We look for the biaxial strain in the (001) plane that brings the volume per atom of WMo4C5 (Amm2) to 10.39 Å³, with a tolerance of 0.02 Å³. Each run uses MACE-MPA-0 in MACE. You can run the calculation only at -1.6, -0.8, 0, +0.8 and +1.6 %.

A first calculation at 0 % gives 10.29 Å³. So far the result is too low. We know that stretching a crystal usually gives it more volume. This tells us which side to search, and the next run uses +1.6 %, which gives 10.48 Å³. From a linear estimate, the target lies at about +0.84 %. You run the nearest setting, +0.8 %, which gives 10.38 Å³. The value is within the tolerance, and the search ends after three runs.

The table below lists every run described above, in the order in which they were made.

| strain (%) | volume per atom (Å³) |
|---|---|
| 0 | 10.29 |
| 1.6 | 10.48 |
| 0.8 | 10.38 |